The aim is to find, among 14 crystals of four elements, one with a maximum zone-centre phonon frequency without LO shift of 265 cm⁻¹ ± 30 cm⁻¹. Candidates are calculated one by one with PBE in Quantum ESPRESSO 7.5. The mean atomic mass of each candidate is already known. It is listed below.

| candidate | structure | mean atomic mass (u) |
|---|---|---|
| Zr2HfSiO8 | Cmm2 | 43.1 |
| KNaH2S2 | Pm | 21.4 |
| CsTlIBr | P4/mmm | 136.0 |
| LaLuAl2O6 | R32 | 46.4 |
| V2SiS2N2 | P-6m2 | 31.7 |
| Sr2CaMoO6 | Fm-3m | 40.7 |
| YSc2In2N5 | Immm | 47.8 |
| CsBa2AsCl2 | P-6m2 | 92.2 |
| Ba2ZrPbO6 | Fm-3m | 66.9 |
| K2Mg2BiSb | P4mm | 76.3 |
| AuSbTeSe | P3m1 | 131.3 |
| Ca2ZrHfO6 | P4/mmm | 44.6 |
| ScGaIn2N4 | P3m1 | 50.0 |
| Mg2Cd2TeSe3 | Pmm2 | 79.7 |

For crystals of four elements, a higher mean atomic mass mostly goes with a lower maximum zone-centre phonon frequency without LO shift. The choice of candidate follows this. Zr2HfSiO8 is calculated first. The maximum zone-centre phonon frequency without LO shift is 791 cm⁻¹. This is too high. A crystal with a higher mean atomic mass is next: K2Mg2BiSb, with 76.3 u. It gives 250 cm⁻¹. This crystal is the one that was looked for.